Screening of crystals that contain indium for a target longitudinal speed of sound

One of 11 crystals that contain indium is to be identified whose longitudinal speed of sound comes to 7.38 km/s, within 0.10 km/s. The candidates are calculated in turn with MACE-MPA-0 in MACE. Known values of the mean atomic mass for the candidates are as follows.

```
candidate       structure  mean atomic mass (u)
Al8In2Sb2As3P5         Cm                 53.43
Sr2MnInO5F           Pmmm                 44.40
ScAl2InO6           P-3m1                 30.97
Al3InSbAs2P          Pmm2                 62.29
Sc2Al2InN5           R-3m                 32.87
InAlN2               P3m1                 42.45
In4AgAu3O8           Imm2                 80.38
Sc2AlIn3N6             P1                 45.45
Al3In2As3P2            Cm                 59.73
Sc2AlIn2N5           C2/m                 41.66
Hf2In2O7             C2/m                 63.51
```

Among crystals that contain indium, a higher mean atomic mass has mostly gone with a lower longitudinal speed of sound in earlier results, and the choice is made accordingly.

The first calculation, for Al3InSbAs2P, yields a longitudinal speed of sound of 5.12 km/s.

Since the value is too low, the search moves to a lower mean atomic mass and takes Sc2AlIn2N5 (41.66 u), which yields 7.40 km/s.

With this result the search among the crystals is complete, after two runs.